The question was at which shear strain between [1-100] and [0001] the mean nearest-neighbour distance of TiVC2 (R-3m) would come to 2.077 Å, with a tolerance of 0.002 Å. Calculations with GFN1-xTB in tblite were used to answer it. Calculations were possible only at 0, +1.12, +2.25 and +3.38 %, so the search was restricted to these settings.

We started at +1.12 %, which gave 2.066 Å.
Because the value was too low and one run could not tell the direction, the next run was placed at +2.25 %. It gave 2.054 Å.
The last two runs, joined by a straight line, pointed to about +0.1 %. The next run was therefore made at 0 %, the nearest available setting, and gave 2.077 Å.
This was close enough to the target, and we stopped the search at that point.